This section looks for a crystal among 12 films that contain aluminium whose surface energy is 0.551 J/m², within 0.090 J/m². Candidates are calculated one after another with PET-MAD-S 1.6+D3(BJ) in UPET 0.3.1. Each candidate's mean nearest-neighbour distance comes from earlier calculations and is shown in the following table.

```
candidate          crystal structure    film  mean nearest-neighbour distance (Å)
AlGaO3(0001)                     R-3   4.4 Å                               1.8001
YSc2Al2N5(100)                  C2/m   9.2 Å                               1.9759
AlIn2As2P(010)                    Cm   8.3 Å                               2.4409
AlInAs2(11-20)                   R3m   8.4 Å                               2.4767
Al2GaP3(100)                   I-4m2   3.9 Å                               2.2875
AlGa2SbP2(11-20)                P3m1   4.1 Å                               2.3526
AlGaSbP(11-20)                   R3m   4.1 Å                               2.3842
Li5AlO4(010)                    Pmmn   6.4 Å                               1.8000
ScAl2InN4(11-20)                R-3m   7.7 Å                               2.0172
AlGa5P6(010)                      Cm  11.5 Å                               2.3283
AlIn2Sb2As(11-20)               P3m1   4.5 Å                               2.6106
AlIn2BN4(100)                    I-4   4.6 Å                               1.7471
```

Guided by earlier results for films that contain aluminium, the search assumes that a larger mean nearest-neighbour distance mostly means a lower surface energy.

First in line is AlGa2SbP2(11-20), with a surface energy of 0.659 J/m². Too high. The search turns to AlGaSbP(11-20), whose mean nearest-neighbour distance of 2.3842 Å is larger, and finds 0.677 J/m². This does not fit the rule of thumb: the result for AlGaSbP(11-20) is further from the target, showing that mean nearest-neighbour distance alone does not settle it. The search continues. With the result too high, AlIn2As2P(010) follows, having a larger mean nearest-neighbour distance of 2.4409 Å. It gives 0.824 J/m². Contrary to the rule of thumb, AlIn2As2P(010) took the value further from the target. Clearly mean nearest-neighbour distance does not decide everything, and the search continues. With the result too high, AlInAs2(11-20) follows, having a larger mean nearest-neighbour distance of 2.4767 Å. It gives 0.785 J/m². The result exceeds the target. Moving to a larger mean nearest-neighbour distance, the next candidate is AlIn2Sb2As(11-20) (2.6106 Å), which gives 0.560 J/m². The search ends here, since this crystal meets the target of 0.551 J/m².